Among 11 crystals that contain indium, which one has a longitudinal speed of sound of 5.8 km/s, within 0.2 km/s? SevenNet-l3i5 calculations in SevenNet 0.13.0 are run for one candidate at a time.

Earlier calculations give the volume per atom of each candidate:

| candidate | structure | volume per atom (Å³) |
|---|---|---|
| AlGa4InAs6 | P3m1 | 24.76 |
| In2NiPdSn4 | P-3m1 | 24.01 |
| Al2Ga3InN6 | P31m | 11.94 |
| Al2GaInSbN3 | P1 | 16.32 |
| YSc2InN4 | I4/mmm | 12.84 |
| InN | wurtzite | 16.11 |
| AlIn4Sb5 | Cm | 35.20 |
| Mg4NbInO8 | I-4 | 14.17 |
| In4SeS5 | C2 | 23.54 |
| Sc3InO6 | Cm | 12.73 |
| Sc3Al2InN6 | Cm | 10.81 |

For crystals that contain indium, earlier results indicate that the longitudinal speed of sound is mostly lower where the volume per atom is larger. The search uses this to decide which candidate to try.

1. First candidate: In2NiPdSn4, with 3.1 km/s.
2. That is too low. So the next candidate has a smaller volume per atom: Al2Ga3InN6, with 11.94 Å³. It gives 7.3 km/s.
3. A linear estimate from the last two results gives a volume per atom of about 16.25 Å³. The nearest candidate left is Al2GaInSbN3 (16.32 Å³). Result: 4.3 km/s.
4. A straight line through the last two results puts the target at a volume per atom of about 14.13 Å³. Of the candidates left, Mg4NbInO8 comes nearest, with 14.17 Å³. It gives 5.7 km/s.

This is the crystal searched for. The search ends.